For SrAlSiH (P3m1), we search for the share of Sr replaced by Ba that gives an entropy at 298 K of 23.8 J/(K·mol of atoms) within 0.1 J/(K·mol of atoms). The calculations use PET-OMAD-S in UPET. Only the settings 0, 33.3, 66.7 and 100 % are open to calculation.

The search begins at 0 %, where the result is 22.5 J/(K·mol of atoms). A first result below the target at the outermost setting leaves only one direction open. The search therefore turns to 33.3 % and finds 23.2 J/(K·mol of atoms).

A linear estimate from the last two runs places the target near 62 %. We run at 66.7 %, the closest setting available, and obtain 23.8 J/(K·mol of atoms). The value falls within the tolerance, and the search concludes here.